Using r2SCAN in VASP, I searched for the biaxial strain in the (100) plane that brings the volume per atom of AlIn3N4 (Pm) to 14.44 Å³, within 0.03 Å³. The available settings are -1.5, -0.75, 0, +0.75 and +1.5 %. No runs are possible between or beyond these values.

The search began at -1.5 %, with a result of 13.90 Å³. The value so far is too low. Since stretching a crystal usually gives it more volume, I moved to -0.75 %, which gave 14.04 Å³. A linear estimate from the last two runs points to about +1.39 %. I used +1.5 %, the closest available setting, and it gave 14.46 Å³. Since this lies within the tolerance, no further runs were needed. The search took three runs in total.